Among 12 crystals of four elements, we look for one with a mean nearest-neighbour distance of 2.08 Å, to within 0.02 Å. Each candidate is calculated in turn, with LDA in SIESTA 5.4.2.

We start from the known mean atomic mass of each candidate:

```
candidate          mean atomic mass (u)
ZrSnPb2O6 (I4/m)                   72.0
CaMgAsI (Pmm2)                     66.6
Ta3Nb3P2N4 (P1)                    78.3
YGa2InO6 (R3)                      43.9
SnGeSiC (Cm)                       57.9
Li2Be2CS (P4mm)                    12.7
NbAlSiC (P-3m1)                    40.0
TiMoSe2S2 (P3m1)                   61.0
CsRb2TaO8 (I-42m)                  51.1
Al3GaIn2N6 (Cm)                    38.7
AlBAsN (R3m)                       31.7
AlGa3Pb2O8 (P1)                    55.6
```

Among crystals of four elements, a higher mean atomic mass mostly goes with a larger mean nearest-neighbour distance, according to earlier results. That helps us pick the next candidate.

First up is AlGa3Pb2O8, with a mean nearest-neighbour distance of 1.88 Å.

The value is too low. Going to a higher mean atomic mass, the next candidate is ZrSnPb2O6 at 72.0 u, giving 2.17 Å.

Drawing a straight line through the two latest results, we expect the target near a mean atomic mass of 66.9 u. We take CaMgAsI (66.6 u) and get 2.70 Å.

The result for CaMgAsI moved away from the target, against the rule of thumb, so the mean atomic mass is not all that counts. We carry on with the search. Since the result is above the target, we pick SnGeSiC, with a lower mean atomic mass of 57.9 u. Result: 2.07 Å.

So this is the crystal we wanted, and the search ends here.